**The formation energy we want: a search through crystals that contain lithium**

The question is which of 10 crystals that contain lithium has a formation energy of -1.808 eV/atom, within 0.100 eV/atom. I calculate the formation energy with SevenNet-0+D3(BJ) in SevenNet, one candidate at a time. From earlier calculations, the candidates have the following values of mean nearest-neighbour distance.

| candidate | structure | mean nearest-neighbour distance (Å) |
|---|---|---|
| LiAgAu2Cl8 | P-1 | 2.373 |
| Li2GePbSe4 | I-4 | 2.498 |
| LiLuF4 | I4_1/a | 1.951 |
| NaLiTa2O6 | Pmm2 | 2.011 |
| Li8SnO6 | R-3 | 1.920 |
| KLiNb2O6 | R3 | 1.999 |
| LiLa4AgO8 | Cmmm | 2.101 |
| LiLuF4 | P2/c | 1.972 |
| LiTaO3 | R-3 | 1.959 |
| KLiTaNbO6 | R3 | 2.008 |

I let earlier results for crystals that contain lithium guide the choice. In those, the formation energy is mostly higher where the mean nearest-neighbour distance is larger. LiTaO3 goes first, at -2.745 eV/atom. The result falls short, so a crystal with a larger mean nearest-neighbour distance comes next. For LiLa4AgO8 (2.101 Å) I get -2.715 eV/atom. Since the result lies below the target, I pick LiAgAu2Cl8, whose mean nearest-neighbour distance is larger at 2.373 Å. It gives -0.711 eV/atom. I have no untried candidate left in the range that matters. The data and the search rule put the mean nearest-neighbour distance of the wanted crystal between 2.101 Å and 2.373 Å, yet every remaining crystal lies outside that window. LiLa4AgO8 comes closest with -2.715 eV/atom.